Search over pressure for the lattice parameter a of BaTi2PbO6 (P4/mmm)

BaTi2PbO6 (P4/mmm): the pressure that gives a lattice parameter a of 3.9297 Å within 0.0050 Å is sought. Each run uses optB88-vdW in SIESTA. Only 0, 5, 10 and 15 GPa are open for calculation.

The first calculation, at 0 GPa, returns 3.9957 Å. Current result: too high. Because pressure usually shortens the lattice parameters, 10 GPa is the setting to try next. The run gives 3.9280 Å. The target is met within tolerance after two runs. No further runs.